### Matching a wanted minimum direct gap within a set of sheets that contain gallium

Which of these 15 sheets that contain gallium has a minimum direct gap of 1.91 eV, within 0.07 eV? To find out, we calculate the minimum direct gap candidate by candidate, with PBE+D3(BJ) in GPAW 26.7.0.

From earlier calculations, the mean nearest-neighbour distance of each candidate is already known. The values are listed below.

| candidate | form | mean nearest-neighbour distance (Å) |
|---|---|---|
| AlGaCl6 | single layer | 2.343 |
| Ga6SeS5 | single layer | 2.371 |
| GaInSeS | parallel, S over Se | 2.508 |
| Ga4Te2SeS | 3 layers | 2.481 |
| Ga5InTe5Se | 2 layers | 2.580 |
| Ga3InSe4 | single layer | 2.498 |
| GaIn3S4 | 2 layers | 2.460 |
| Ta2GaBiSe8 | 2 layers | 2.498 |
| Ga4In2Se3S3 | 2 layers | 2.432 |
| Ga2SeS | parallel, Se over S | 2.419 |
| Ga3InSe2S2 | 2 layers | 2.421 |
| Ga3SeS2 | 2 layers | 2.381 |
| GaInSe3 | single layer | 2.508 |
| GaInTeSe | parallel, Se over Ga | 2.643 |
| GaN | single layer | 1.885 |

To choose among the candidates, we use a trend seen in earlier results for sheets that contain gallium: those with a larger mean nearest-neighbour distance mostly show a smaller minimum direct gap. For Ga5InTe5Se, the first crystal we calculate, the minimum direct gap is 1.14 eV. We are below the target, and a crystal with a smaller mean nearest-neighbour distance comes next: Ga3InSe2S2, at 2.421 Å. Its result is 1.63 eV. A linear estimate gives a mean nearest-neighbour distance of about 2.330 Å. Among the remaining candidates, AlGaCl6 comes closest at 2.343 Å. It gives 3.95 eV. From a linear estimate based on the last two runs, the target should lie at a mean nearest-neighbour distance near 2.412 Å. The closest candidate left is Ga2SeS, with 2.419 Å. Its result is 1.87 eV. This crystal is the one we were looking for, so the search ends here.